Problem: at which biaxial strain in the (001) plane does the density of Hf2Au (I4/mmm) reach 14.488 g/cm³, to within 0.020 g/cm³? We answer this with revPBE calculations in SIESTA. Keep in mind that calculations are available only at 0, +1.5, +3 and +4.5 %, so the answer has to be one of these settings.

A first run at 0 % gives 14.770 g/cm³.

So far the result is too high. Recall that stretching a crystal usually lowers its density. Following that, we try +3 % next and obtain 14.484 g/cm³.

The target is met within the tolerance, and the search is complete.

An interpolation between the calculated points puts the exact value of 14.488 g/cm³ at roughly +2.96 %.